This memo describes a search for the biaxial strain in the (0001) plane at which SiO2 (P3_121) has a birefringence of -0.0033, within 0.0007. Each run is a calculation with PBEsol in the unnamed code. Calculations can be run only at the following settings: 0, +1.2, +2.4 and +3.6 %.

At 0 %, the first calculation gives 0.0104.

The starting setting sat at the edge of what is available, and the value it produced is too high. That leaves only settings on one side. Running +2.4 % next gives 0.0013.

From the last two runs, a linear estimate places the target near +3.6 %. The run at +3.6 %, the nearest available setting, gives -0.0032.

The value falls within the tolerance of the target, which completes the search in three runs.